At which strain along [11-20] under uniaxial stress does the volume per atom of Si3N4 (P31c) reach 10.57 Å³, within 0.01 Å³? Calculations with PET-MAD-S 1.6 in UPET 0.3.1 answer this. The available settings are 0, +0.8, +1.6 and +2.4 %. No others can be used.

At 0 %, the first run yields 10.44 Å³.
The current result is too low. Because stretching a crystal usually gives it more volume, the search turned to +0.8 %, which gave 10.48 Å³.
The last two runs define a straight line. It meets the target near +2.60 %. The nearest setting we can use is +2.4 %, which gives 10.57 Å³.
The result lies within the tolerance. No further runs are needed.